Finding a crystal with a given minimum direct gap among crystals of space group R-3 that contain oxygen

Here is our question. Which of 13 crystals of space group R-3 that contain oxygen has a minimum direct gap of 4.03 eV, within 0.10 eV? We calculate the minimum direct gap for one candidate at a time, using r2SCAN in VASP 6.6.1. The crystal structures were relaxed before these calculations. This was done with another method, PBEsol. We already know the mean atomic mass of each candidate. They are shown in the table below.

| candidate | mean atomic mass (u) |
|---|---|
| KNbO3 | 36.00 |
| IClO | 59.45 |
| Li16Ta2As8O | 40.31 |
| Li8TiO6 | 13.29 |
| Ba2SrWO6 | 64.21 |
| CaMgGe2O6 | 30.56 |
| KSbO3 | 41.77 |
| HfCdB2O6 | 40.85 |
| Li8ZrO6 | 16.18 |
| Ba2LaTaO6 | 69.05 |
| Bi2TeO6 | 71.28 |
| MgTiO3 | 24.03 |
| Li8HfO6 | 22.00 |

We can use earlier results for crystals of space group R-3 that contain oxygen. In these, a higher mean atomic mass usually comes with a smaller minimum direct gap. So the mean atomic mass helps us choose.

Let us begin with Li16Ta2As8O. Its minimum direct gap is 2.13 eV. The target is higher than this. We move to a crystal with a lower mean atomic mass. That is Li8TiO6, at 13.29 u. The result is 3.99 eV. So this crystal matches the target of 4.03 eV. We can stop the search now.